To identify which of 12 crystals of space group P3m1 that contain sulfur has a mean nearest-neighbour distance of 2.3236 Å within 0.0100 Å, we calculate the candidates one at a time with PBEsol in VASP 6.6.1.

For every candidate, the mean atomic mass is already known and appears in the following table.

```
candidate    mean atomic mass (u)
Mg2Cu4Te3S3                  65.1
Mg3CdS4                      39.2
Zn2BeCd3S6                   55.8
CaHfS3                       62.9
ZnCdHgS3                     79.1
Cd3Pb3SeS5                   99.8
Cd5HgSe2S4                   87.4
ZnCd3Se2S2                   78.1
Mg3HgS4                      50.2
Be3HgSe2S2                   56.2
GePb2Te2S                   129.0
LiNiSeS                      44.2
```

Earlier results for crystals of space group P3m1 that contain sulfur show that those with a higher mean atomic mass mostly have a larger mean nearest-neighbour distance, and this trend guides the choice among the candidates.

The first candidate, Cd5HgSe2S4, gives 2.5484 Å. To bring the value down, we select Be3HgSe2S2, whose mean atomic mass of 56.2 u is lower, and obtain 2.1786 Å. A linear estimate from the last two points suggests a mean atomic mass near 68.4 u. The closest remaining candidate is Mg2Cu4Te3S3, at 65.1 u, giving 2.3290 Å. This crystal meets the requirement, and no further candidates need checking.